Which of 11 crystals that contain gallium has a band gap of 1.2 eV, within 0.2 eV? We calculate the band gap of one candidate at a time with r2SCAN in VASP 6.6.1. The structures come from an earlier relaxation with LDA.

The mean atomic mass of every candidate is already known, as the table below lists.

\begin{tabular}{lr}
\hline
candidate & mean atomic mass (u) \\
\hline
Ga2In2As3P (R3m) & 78 \\
GaIn2Sb3 (Imm2) & 111 \\
GaIn2P3 (Cm) & 65 \\
GaInBiAs (P3m1) & 117 \\
YScGa10Pt2 (Pmmm) & 87 \\
GaTlF4 (I-4m2) & 58 \\
Al4GaIn3As8 (Amm2) & 70 \\
GaAlP2 (P3m1) & 40 \\
YScGaN3 (P3m1) & 41 \\
CrGa4Fe2WGe4 (I-42m) & 76 \\
AlGaO3 (R3c) & 29 \\
\hline
\end{tabular}

The search draws on a trend in earlier results for crystals that contain gallium. Those with a higher mean atomic mass mostly show a smaller band gap. First up is GaAlP2, yielding 1.9 eV. Since the value lies above the target, we choose GaTlF4 for its higher mean atomic mass, 58 u. Its result is 3.9 eV. The value for GaTlF4 moves the wrong way. Other factors besides the mean atomic mass are at work, so we keep searching. Since the value lies above the target, we choose GaInBiAs for its higher mean atomic mass, 117 u. Its result is 0.0 eV. Since the value lies below the target, we choose YScGa10Pt2 for its lower mean atomic mass, 87 u. Its result is 0.0 eV. That is too low, so we pick a crystal with a lower mean atomic mass: GaIn2P3, with 65 u. It gives 1.3 eV. This is the crystal the search is after, found after five runs.